The runs below search 10 crystals of space group Pnma for one with a formation energy of -0.8389 eV/atom, within 0.0200 eV/atom. Candidates are taken in turn, and each is calculated with PET-OMat-S in UPET. Earlier calculations give the mean nearest-neighbour distance of each candidate, and these values are listed in the following table.

| candidate | mean nearest-neighbour distance (Å) |
|---|---|
| Co2As | 2.31 |
| ZnSbS | 2.49 |
| CsPbBr3 | 3.18 |
| ZnAsS | 2.38 |
| SrCaSn | 3.30 |
| ZrAs2 | 2.74 |
| ZnBiS | 2.53 |
| SnS | 2.65 |
| TiNiGe | 2.45 |
| PtGe | 2.51 |

Among crystals of space group Pnma, earlier results indicate that a larger mean nearest-neighbour distance mostly goes with a lower formation energy, so the search was steered by the mean nearest-neighbour distance of each candidate.

1. A first calculation, for SnS, returns -0.4573 eV/atom.
2. The result is too high. A crystal with a larger mean nearest-neighbour distance is chosen next, namely CsPbBr3, with 3.18 Å, and the calculation gives -1.4584 eV/atom.
3. According to a linear estimate based on the last two results, a mean nearest-neighbour distance of about 2.85 Å should meet the target. Of the remaining candidates, ZrAs2 lies closest at 2.74 Å, and the calculation returns -0.8303 eV/atom.

With this the search ended, since this crystal meets the target of -0.8389 eV/atom, after three runs in total.